### Searching crystals that contain sulfur for a target volume per atom

This section searches 14 crystals that contain sulfur for one whose volume per atom is 22.769 Å³, within 0.500 Å³. Each candidate is calculated in turn with PBE in the unnamed plane-wave code. Each candidate's mean atomic mass is known beforehand and is shown in the following table.

| candidate | structure | mean atomic mass (u) |
|---|---|---|
| CdSnTeS | R3m | 98 |
| ZnAg2SnS4 | I-42m | 66 |
| Zr4TeS3O4 | R3 | 54 |
| MoSnS4 | Imma | 57 |
| Cd2TeS | P4/mmm | 96 |
| LiCuS | P6_3/mmc | 34 |
| Sn4Se3S5 | R3m | 73 |
| SrZrAg2S4 | Cmm2 | 65 |
| LaGd3S6 | P3m1 | 80 |
| AlInHgSe2S2 | C2 | 81 |
| Hg5Te2S3 | R3m | 135 |
| Ga3InS6 | R3 | 52 |
| Al2CS | R3m | 25 |
| Cr2SO9 | Cmmm | 23 |

Among crystals that contain sulfur, a higher mean atomic mass has mostly gone with a larger volume per atom in earlier results, and the search uses this as a guide.

The first candidate is Ga3InS6, and its volume per atom comes out as 19.751 Å³.

This is too low, so a crystal with a higher mean atomic mass is next: ZnAg2SnS4, whose mean atomic mass is 66 u. It gives 23.553 Å³.

According to a straight line through the last two results, a mean atomic mass of about 63 u should meet the target. The closest of the remaining crystals is SrZrAg2S4, with 65 u, which gives 22.633 Å³.

This is the crystal sought, since its result meets the target of 22.769 Å³.